To find the biaxial strain in the (001) plane that gives NbVZn6 (P4/mmm) a density of 7.36 g/cm³ (within 0.01 g/cm³), we ran a series of SevenNet-0 calculations in SevenNet. Keep in mind that the calculations are available at -1.5, 0, +1.5 and +3 % and at no other settings.

A first calculation at 0 % returns 7.49 g/cm³. The current value is too high, and stretching a crystal usually lowers its density. This points to +1.5 % as the next setting. The run gives 7.42 g/cm³. A straight line through the last two runs reaches the target at about +2.8 %. The nearest available setting is +3 %, which gives 7.36 g/cm³. That result is close enough to the target, and the search ends.